Screening crystals that contain ruthenium for a set value of formation energy

This report tracks a search among 9 crystals that contain ruthenium for a formation energy of −0.511 eV/atom within 0.030 eV/atom, using PBEsol in GPAW 26.7.0, one candidate per run.

Known mean nearest-neighbour distance of the candidates, from earlier calculations:

| candidate | mean nearest-neighbour distance (Å) |
|---|---|
| ScRu (CsCl type) | 2.7431 |
| Pd2PtRuGe4 (Pm) | 2.4620 |
| Cu3Ru (Cmmm) | 2.4706 |
| CuRu3 (Pmm2) | 2.5751 |
| HfRuSn2O6 (Fm-3m) | 2.1342 |
| Co3PtRuSi10 (Imm2) | 2.3220 |
| RuTeSe (Pmn2_1) | 2.4977 |
| Pt3Ru (Imm2) | 2.7170 |
| NiRuGe (P6_3/mmc) | 2.4513 |

The choice is guided by earlier results for crystals that contain ruthenium: there, a larger mean nearest-neighbour distance mostly means a higher formation energy.

Starting with Pd2PtRuGe4, we obtain a formation energy of −0.473 eV/atom. The result is above the target, so the next candidate has a smaller mean nearest-neighbour distance. NiRuGe, at 2.4513 Å, gives −0.127 eV/atom. NiRuGe breaks the rule of thumb, moving the result away from the target. So mean nearest-neighbour distance is not all that counts, and the search goes on. Since the value is too high, we pick Co3PtRuSi10, whose mean nearest-neighbour distance is smaller at 2.3220 Å. The result is −0.499 eV/atom. This is the crystal that was looked for, and the search ends.